We ask at which pressure the mean nearest-neighbour distance of Mg2Cd2TeS3 (Pmmm) reaches 2.6186 Å, within 0.0040 Å, and answer this with r2SCAN+D4 calculations in VASP 6.6.1. Runs are available at 0, 2, 4 and 8 GPa and at no other settings.

A first run at 0 GPa returns 2.6925 Å. The value so far is too high. Since pressure usually brings the atoms closer together, the next run moved to 2 GPa, which gave 2.6710 Å. The linear estimate based on the last two runs is about 6.9 GPa. Running at 8 GPa, the nearest setting on offer, gives 2.6181 Å. The value 2.6181 Å at 8 GPa is close enough to 2.6186 Å, which completes the search in three runs.